At what pressure does the maximum zone-centre phonon frequency without LO shift of ZrSe2 (CdI2 type) come to 240.0 cm⁻¹, to within 1.0 cm⁻¹? I looked for it with MACE-MPA-0+D3(BJ), run in MACE. The runs are limited to 0, 1.5, 3 and 4.5 GPa.

Starting at 1.5 GPa, I got 232.2 cm⁻¹.

That lies below the target. A second run at 3 GPa was needed to find the direction. It gives 238.0 cm⁻¹.

The direction was right, the distance too short. The next run, at 4.5 GPa, gives 243.5 cm⁻¹.

No setting meets the tolerance. 3 GPa and 4.5 GPa are neighbours, and the target of 240.0 cm⁻¹ falls between their results. Both miss it by too much. The nearest is 3 GPa at 238.0 cm⁻¹. Interpolating linearly, the target would be reached near 3.5 GPa.